Strain along [0001] under uniaxial stress required for a given density of InSb (wurtzite)

For InSb (wurtzite), the strain along [0001] under uniaxial stress is varied until the calculated density equals 5.554 g/cm³ within 0.009 g/cm³. All runs use r2SCAN in VASP 6.6.1. Only the following settings can be evaluated: -2.4, -1.2, 0, +1.2 and +2.4 %.

The search begins at -1.2 %, which gives 5.615 g/cm³. With the result too high, the next setting is chosen on the side indicated by physics: stretching a crystal usually lowers its density. The run at 0 % returns 5.574 g/cm³.

The last step went in the right direction but not far enough. The next run, at +1.2 %, gives 5.530 g/cm³. Although the results for 0 % and +1.2 % enclose the target of 5.554 g/cm³, neither lies within the tolerance, and no setting between them is available. The closest result is 5.574 g/cm³, obtained with 0 %. A linear estimate puts the required setting at about +0.5 %.

For reference, the complete set of runs is tabulated below in the sequence in which they were carried out.

| strain (%) | density (g/cm³) |
|---|---|
| -1.2 | 5.615 |
| 0 | 5.574 |
| 1.2 | 5.530 |